The aim is to find the pressure at which the lattice parameter a of CsYTi2O6 (P4/mmm) reaches 3.9699 Å, within 0.0040 Å. Calculations with MACE-MPA-0 in MACE answer this. Runs could be carried out at 0, 2.5, 5, 7.5 and 10 GPa and at no other setting.

Starting at 0 GPa, the calculation returns 3.9808 Å. It is known that pressure usually shortens the lattice parameters. With the current value too high, this fixes the side on which the next setting lies. The run at 5 GPa gave 3.9438 Å. A linear estimate from the last two results points to about 1.5 GPa. The run at 2.5 GPa, the closest available setting, gives 3.9617 Å. Between the neighbouring settings 0 GPa and 2.5 GPa, the result passes the target of 3.9699 Å. Neither of the two results is close enough to count. The closest is the one for 2.5 GPa, at 3.9617 Å. The target would be reached at about 1.4 GPa if the result varied linearly between them.